K2MgH4 (I4/mmm): vary biaxial strain in the (001) plane until the volume per atom is 15.1 Å³ (tolerance 0.1 Å³). Calculated with PBEsol using VASP 6.6.1. Runs are available only at -0.5, 0, +0.5 and +1 %.

Start at 0 %. Result: 15.3 Å³. −0.5 % was chosen next because stretching a crystal usually gives it more volume and the value so far is too high. It gives 15.1 Å³. That meets the tolerance. No further runs needed.